## Search over strain along [0001] under uniaxial stress for a target band gap in Al3Ga2InN6 (P3m1)

Calculations with PBEsol in VASP 6.6.1 are used to find the strain along [0001] under uniaxial stress at which the band gap of Al3Ga2InN6 (P3m1) equals 1.42 eV to within 0.02 eV. No settings other than -3, -2, -1 and 0 % can be run.

The initial calculation is made at 0 % and returns 1.20 eV. Setting -2 % was chosen next. The first run, at the end of the available range, had given a value below the target, which leaves only settings on one side. The run with -2 % gives 1.37 eV. By a linear estimate the target lies at about -2.6 %. The nearest setting, -3 %, is run next and gives 1.45 eV. Neither -3 % nor -2 % gives a result within tolerance, although the target of 1.42 eV lies between them and no setting exists in between. The better of the two is -3 %, at 1.45 eV. A linear estimate places the target at approximately -2.6 %.